Task: find the pressure at which the density of states near the Fermi level of V2TeI2O (P4mm) reaches 0.749 states/eV per atom, within 0.020 states/eV per atom. Each trial is an r2SCAN+rVV10 calculation in VASP. For this exercise, the available settings are limited to 0, 2, 4 and 8 GPa.

The first run, at 4 GPa, gives 0.647 states/eV per atom. This is too low, and a single run does not show which way to go, so a second run is made at 2 GPa. It gives 0.746 states/eV per atom. With this, the result is within the tolerance and we stop after two runs.